Among 12 crystals that contain gallium, one is sought whose band gap equals 1.329 eV to within 0.100 eV. Candidates are calculated one by one with PBEsol in the unnamed plane-wave code. The candidates and their known mean atomic masses are listed here.

| candidate | structure | mean atomic mass (u) |
|---|---|---|
| TiGaRu2 | P4/mmm | 79.9 |
| AlGaIn2SbAs3 | Pm | 84.1 |
| GaCu2BSe4 | I-4 | 65.4 |
| Al5GaN6 | P31m | 24.1 |
| Ga2S3 | I4_1md | 47.1 |
| AlGaInP3 | C222 | 50.7 |
| Sc2Al2Ga2InN7 | Imm2 | 35.4 |
| Al4GaSb5 | I-4 | 78.6 |
| Ga2Re | P6_3/mmc | 108.6 |
| GaFe2AgTe4 | P1 | 100.0 |
| V3Ga3As8 | P-6 | 68.7 |
| Ga2O3 | C2/m | 37.5 |

In earlier results for crystals that contain gallium, the mean atomic mass and the band gap mostly move in opposite directions: a higher mean atomic mass comes with a smaller band gap. The search uses this.

1. For the first candidate, Ga2O3, the calculated band gap is 2.218 eV.
2. To bring the value down, a candidate with a higher mean atomic mass is taken: AlGaInP3, at 50.7 u. The result is 1.421 eV.

The result matches the target of 1.329 eV within the tolerance. This crystal is the one looked for.